The question addressed here is which of 10 crystals that contain tin reaches a formation energy of -1.10 eV/atom, allowing a deviation of 0.05 eV/atom. Candidates were calculated singly with PBE+D3(BJ) in VASP. Values of the volume per atom from earlier calculations are available for all candidates and are shown in the table.

| candidate | structure | volume per atom (Å³) |
|---|---|---|
| Sn2Te3S | P2/m | 28.204 |
| ZnSnO3 | R3m | 12.085 |
| Ta4SnSe10 | R3m | 21.905 |
| MoSnS4 | Pmmn | 19.950 |
| Re2WSnTe8 | Pm | 25.382 |
| In2Au3SnBi3 | P3m1 | 26.278 |
| SnSe2 | CdI2 type | 25.600 |
| MgSn2PbO4 | I4mm | 18.079 |
| HfSn3SeS7 | P3m1 | 22.671 |
| TaSnSe4 | P-6m2 | 22.764 |

Earlier results for crystals that contain tin show that those with a larger volume per atom mostly have a higher formation energy. This tendency guides the choice of the next candidate.

The first candidate is TaSnSe4, whose formation energy comes out as -0.42 eV/atom. The next candidate is MgSn2PbO4, selected for its smaller volume per atom of 18.079 Å³, since the previous value was too high. Its result is -1.54 eV/atom. Linear estimate from the last two points: target at a volume per atom of about 19.920 Å³. Closest remaining candidate: MoSnS4, at 19.950 Å³. Result: -0.45 eV/atom. No untried candidate has a volume per atom in the range from 18.079 Å³ to 19.950 Å³, which is where the results so far and the guiding rule place the wanted crystal. The search therefore stops here. The nearest value obtained was -1.54 eV/atom, for MgSn2PbO4.